## Searching crystals of space group Cm for a chosen electronic permittivity

The question is which of 17 crystals of space group Cm reaches an electronic permittivity of 8.6, to within 0.2. Each candidate is calculated separately with PBEsol, using the unnamed plane-wave code. The table below lists the band gap for each candidate. These values come from earlier calculations.

| candidate | band gap (eV) |
|---|---|
| Mg2ZrTi3O10 | 2.999 |
| NbIn2SbO8 | 1.882 |
| Ba2Sr2CaO5 | 2.332 |
| Ga3InTe2S4 | 1.855 |
| Mg4Te3S | 1.824 |
| Ca3NbVO8 | 3.544 |
| B4AsP3 | 0.856 |
| Y3ScGa2N6 | 1.737 |
| B2PN | 1.823 |
| Mg2Zr3TiO10 | 3.387 |
| Ca5MgSe6 | 2.945 |
| B2AsN | 1.847 |
| Ga4AsP3 | 1.325 |
| Mg4TeS3 | 1.835 |
| Al4AsP3 | 1.337 |
| Al5GaAs3P3 | 1.300 |
| Al4GaInN6 | 2.297 |

The choice is guided by earlier results for crystals of space group Cm. In these, the crystals with a larger band gap mostly have a lower electronic permittivity.

Candidate 1 is Mg4TeS3, with a calculated electronic permittivity of 4.6. The result is below the target. The next choice is a crystal with a smaller band gap: B4AsP3, at 0.856 eV. It gives 9.4. From the last two results, a straight line points to a band gap near 1.019 eV. Al5GaAs3P3 is nearest among those left, with 1.300 eV, and gives 9.3. To lower the result, we choose a larger band gap. The candidate Al4AsP3 (1.337 eV) gives 8.6. The result lies within the tolerance around the target, which makes this crystal the answer to the search.